Among 9 crystals that contain tin, I look for an effective electron mass of 0.362 mₑ within 0.010 mₑ. Each candidate is calculated in turn with PBEsol in CP2K. Before these calculations, I relaxed the crystal structures with a different method, PBE.

I start from the band gap values of the candidates, known from earlier calculations and collected in the following table.

```
candidate         structure  band gap (eV)
SiGeSn2O8              C2/m            0.9
Ti5SnN8                R-3m            0.7
SiGeSnO6                 P2            2.7
CdSnO3                 C2/m            0.6
Ge5SnN8                R-3m            1.1
Ge2Sn3O10              Cmmm            0.5
ZnSn2PbO4              I4mm            1.2
CaSnO3     cubic perovskite            1.1
SrSnO3               P4/mbm            1.2
```

Among crystals that contain tin, a larger band gap has mostly gone with a larger effective electron mass in earlier results, and I rely on this to choose among the candidates.

For the first candidate, ZnSn2PbO4, the calculation gives 0.461 mₑ. The result exceeds the target. I therefore choose Ti5SnN8, whose band gap is smaller at 0.7 eV, and obtain 0.441 mₑ. Since the value is too high, the next candidate should have a smaller band gap. I take Ge2Sn3O10 (0.5 eV), which yields 0.145 mₑ. From a linear estimate based on the last two results, I expect the target near a band gap of 0.6 eV. The nearest remaining candidate is CdSnO3, at 0.6 eV, which yields 0.185 mₑ. I stopped the search once no untried candidate remained with band gap between 0.6 eV and 0.7 eV, the range implied by my results and by the search rule. In total I made four runs. The closest I came was Ti5SnN8's 0.441 mₑ.